## Mean nearest-neighbour distance of MoS2 (P6_3/mmc) as a function of biaxial strain in the (0001) plane

At which biaxial strain in the (0001) plane does the mean nearest-neighbour distance of MoS2 (P6_3/mmc) reach 2.4038 Å, within 0.0010 Å? Calculations with PET-MAD-S 1.6+D3(BJ) in UPET 0.3.1 are used to find out. For this, the options are -3, -2, -1 and 0 %, with nothing outside that list.

The search opens with a run at -3 %. The result is 2.3823 Å.

-2 % comes next, because the value is too low and stretching a crystal usually moves its atoms apart. This run gives 2.3887 Å.

Drawing a straight line through the last two results puts the target near +0.4 %. We run the nearest available setting, 0 %, and get 2.4043 Å.

This result is within tolerance, and the search is done.